## Screening of films with (110) faces for a specified electron affinity

Which of 12 films with (110) faces has an electron affinity of 2.895 eV, within 0.100 eV? Candidates are calculated one by one, using PBE in GPAW. Relaxed structures from PBEsol served as the starting point for these calculations.

The table below lists the band gap of every candidate, as obtained in earlier calculations.

```
candidate	crystal structure	film	band gap (eV)
Sn7Se5S2(110)	C2/m	8.1 Å	0.7
GaAlN2(110)	–	10 Å, Al at the surface	0.8
Li4PC2N3(110)	Amm2	6.0 Å	3.0
CsI(110)	CsCl type	19.1 Å	3.5
ZrSiO4(110)	I4_1/amd	9.4 Å	4.3
Pb3TeSe2(110)	I4/mmm	12.5 Å	0.7
CuCl(110)	zinc blende	5.6 Å	1.8
HfSnS4(110)	Imma	5.1 Å	1.1
PbS(110)	rock salt	4.2 Å	1.7
CdSe(110)	rock salt	4.0 Å	0.9
GeSe2(110)	I-42d	6.1 Å	1.5
TiSnS4(110)	Imma	12.5 Å	0.5
```

The selection draws on earlier results for films with (110) faces, in which a larger band gap has mostly been accompanied by a smaller electron affinity.

Starting with GeSe2(110), the electron affinity comes out at 3.888 eV. Being too high, this points towards a larger band gap. The candidate Li4PC2N3(110), with a band gap of 3.0 eV, gives 1.752 eV. The last two results, joined by a straight line, point to a band gap of about 2.2 eV. CuCl(110), with 1.8 eV, is the closest remaining candidate and gives 2.930 eV. This crystal meets the requirement, and no further candidates need checking.